To determine the strain along [010] under uniaxial stress at which HfTi2SiO8 (Pm) attains an effective electron mass of 1.17 mₑ, within 0.01 mₑ, a series of r2SCAN calculations was carried out in VASP 6.6.1. Only the settings -1.5, 0, +1.5 and +3 % can be examined, as the runs are restricted to these values.

At 0 %, the initial run yields 1.23 mₑ.

To learn how the value responds, a second run at +1.5 % follows the first, too high, result. It gives 1.29 mₑ.

From the last two runs, a linear estimate puts the target at roughly −1.5 %. The closest setting that can be used is −1.5 %, where the value is 1.17 mₑ.

That result falls within the tolerance, which brought the search to an end.